At what strain along [001] under uniaxial stress does the mean nearest-neighbour distance of YSc6AlN8 (C2/m) come to 2.1821 Å, within 0.0010 Å? To answer this, we ran calculations with PET-OMAD-S in UPET at a sequence of settings. The calculations could only be carried out at -0.8, 0, +0.8 and +1.6 %, so the answer has to be read from these settings.

A first run at 0 % yielded 2.1690 Å. Since stretching a crystal usually moves its atoms apart, and the value found so far was too low, the search shifted to +0.8 %, where the result was 2.1782 Å.

That step was in the right direction but fell short, and going on to +1.6 % gave 2.1818 Å. Since this is within the tolerance, the search was complete.

The table below lists all runs described so far, in the order in which they were made.

```
strain (%),mean nearest-neighbour distance (Å)
0,2.1690
0.8,2.1782
1.6,2.1818
```